The question was at which biaxial strain in the (0001) plane the minimum direct gap of YAlN2 (P3m1) would come to 2.620 eV, with a tolerance of 0.005 eV. Calculations with PBE in CP2K were used to answer it. Before these calculations, the structures were relaxed with PBEsol. Only the settings -2.4, -1.6, -0.8 and 0 % were accessible to the calculations.

The first run, at 0 %, gave 2.678 eV.
The opening run sat at one end of the range of settings, and its result was too high. That left settings on one side only, and the run at −0.8 % that followed gave 2.676 eV.
Since the last step had not gone far enough, the next run was at −1.6 %. The result was 2.623 eV.
This was close enough to the target, and we stopped the search at that point.